# Adjusting biaxial strain in the (0001) plane to set the density of Zr2Hf2CN3 (P3m1)

This search determines the biaxial strain in the (0001) plane that brings the density of Zr2Hf2CN3 (P3m1) to 9.846 g/cm³, within 0.030 g/cm³. Calculations use MACE-MPA-0 and are performed in MACE 0.3.16. Runs are available only at the following settings: -1.5, 0, +1.5 and +3 %.

First run: setting +3 %, result 9.610 g/cm³. Because stretching a crystal usually lowers its density, and the value obtained so far is too low, the search moves to 0 %. This run gives 10.060 g/cm³. A straight line through the last two runs reaches the target at about +1.4 %. The nearest available setting is +1.5 %, which gives 9.832 g/cm³. The result agrees with the target of 9.846 g/cm³ within the tolerance. The search is complete after three runs.

The table records each run in the sequence in which it was performed.

<table>
<tr><th>strain (%)</th><th>density (g/cm³)</th></tr>
<tr><td>3</td><td>9.610</td></tr>
<tr><td>0</td><td>10.060</td></tr>
<tr><td>1.5</td><td>9.832</td></tr>
</table>